The hunt for a set ionisation energy among films that contain gallium

The search here runs through 11 films that contain gallium, looking for an ionisation energy of 5.06 eV within 0.05 eV. Each candidate is calculated in turn with LDA, using VASP 6.6.1. Previous calculations supply the band gap for all of the candidates, collected here.

| candidate | crystal structure | film | band gap (eV) |
|---|---|---|---|
| GaN(110) | – | 8 Å, Ga at the surface | 1.599 |
| AlGaO3(001) | C2/m | 16.5 Å | 1.644 |
| Ga2GeTe(11-20) | R3m | 8.3 Å | 0.497 |
| Al3GaAsP3(11-20) | R3m | 9.7 Å | 0.815 |
| Al2Ga3As2P3(11-20) | R3m | 7.8 Å | 1.042 |
| LiGaO2(11-20) | R-3m | 4.3 Å | 1.989 |
| GaAs(10-10) | wurtzite | 13.7 Å | 0.845 |
| Ga2SbP(110) | – | 9 Å, P at the surface | 0.333 |
| Ga3AlAs4(010) | Cm | 4.0 Å | 1.744 |
| Al2Ga2InAs5(11-20) | R3m | 6.1 Å | 0.199 |
| ScGaN2(11-20) | R-3m | 4.6 Å | 0.180 |

Guided by earlier results for films that contain gallium, the search relies on the finding that those with a larger band gap mostly show a higher ionisation energy.

The search starts with LiGaO2(11-20), which gives 5.75 eV. Above the target, then. Next in line is GaN(110), chosen for its smaller band gap of 1.599 eV, and it gives 6.02 eV. The rule of thumb fails for GaN(110), whose result moves away from the target. Something besides band gap matters, so more candidates follow. Since the value is above the target, GaAs(10-10) follows, its band gap of 0.845 eV being smaller. It returns 5.03 eV. That matches the target of 5.06 eV, so this crystal is the one sought.